Among 12 films that contain sodium, I searched for the one whose ionisation energy is 3.95 eV, with a tolerance of 0.10 eV. I calculated the ionisation energy for each candidate in turn using PBEsol in Quantum ESPRESSO 7.5.

I started from earlier calculations of the band gap, which I collected for all candidates in this table:

```
candidate        crystal structure    film  band gap (eV)
BaNaP(10-10)                 P-62m   6.8 Å           0.54
Na5BrCl4(11-20)               R-3m   4.0 Å           4.29
RbNaF2(110)                 P4/mmm  13.2 Å           4.63
Na6BiSb(11-20)               P-6m2  10.7 Å           0.29
NaH(001)                 rock salt   7.2 Å           3.17
NaIO4(001)                  I4_1/a   8.8 Å           2.15
NaCuSe(100)                 P4/nmm   6.0 Å           0.33
NaSi2N3(110)                Cmc2_1   9.5 Å           3.11
Na3PN2O6(010)                 Imm2   5.2 Å           2.41
K4NaCl5(001)                  I4/m   6.1 Å           4.97
NaCl(110)                rock salt  11.9 Å           4.36
NaAgO(110)                  I4/mmm  19.9 Å           1.39
```

For films that contain sodium, earlier results suggest that the ionisation energy is mostly higher when the band gap is larger. I used this rule to pick candidates.

The search started with Na6BiSb(11-20), whose ionisation energy turned out to be 3.45 eV.

The value was too low. I therefore picked BaNaP(10-10), with a larger band gap of 0.54 eV, and got 2.63 eV.

Against my expectation, BaNaP(10-10) moved the result away from the target. So other things besides the band gap must play a role, and I carried on. Since the result was below the target, I moved to a larger band gap and tried Na3PN2O6(010) (2.41 eV), which gave 5.07 eV.

The straight line through the two most recent results meets the target at a band gap of about 1.55 eV. The nearest candidate still left was NaAgO(110) (1.39 eV), which gave 3.97 eV.

I took this crystal as the answer, having made four runs.